The target is a strain normal to the plane of 2.0 % for ZrPtSi2 (Pmn2_1), with a tolerance of 0.4 %. The setting varied is the biaxial strain in the (001) plane. Each run uses MACE-MPA-0 in MACE. Calculations are available only at -3, -1.5, +1.5 and +3 %.

At +1.5 %, the first run gives -1.5 %. A result that is too low calls for a change of setting. The change is chosen because a crystal that is stretched in a plane usually gets thinner across it. -1.5 % is taken next. It yields 2.0 %. The target of 2.0 % is reached within the tolerance. The search ends after two runs.